We look for the biaxial strain in the (0001) plane that gives WC (WC type) a mean nearest-neighbour distance of 2.193 Å, to within 0.001 Å, using PET-OMat-S in UPET 0.3.1. The setup allows runs at -3, -2, -1 and 0 % and at no other settings.

The run at 0 % gives 2.211 Å.
So far the value is too high, and stretching a crystal usually moves its atoms apart. This points to -1 % as the next setting. It gives 2.201 Å.
The linear estimate from the last two runs points to -1.8 %. We run at -2 %, the closest setting we have, and get 2.193 Å.
This is within the tolerance, so the search stops here.